Mean nearest-neighbour distance of Mg2SiO4 (P-3m1) as a function of biaxial strain in the (10-10) plane

Aim: to find the biaxial strain in the (10-10) plane at which the mean nearest-neighbour distance of Mg2SiO4 (P-3m1) reaches 1.7797 Å, within 0.0020 Å. Method: PBEsol calculations in the unnamed code. Calculations can be carried out at the following settings only: -3, -1.5, 0, +1.5 and +3 %.

Starting at 0 %, the calculation yields 1.7735 Å.

The current result is too low. It is known that stretching a crystal usually moves its atoms apart, so the search moves to +3 %, where the value is 1.7853 Å.

The last two runs, joined by a straight line, place the target at about +1.6 %. At +1.5 %, the nearest setting available, the result is 1.7794 Å.

The value is within the tolerance, which ends the search after three runs.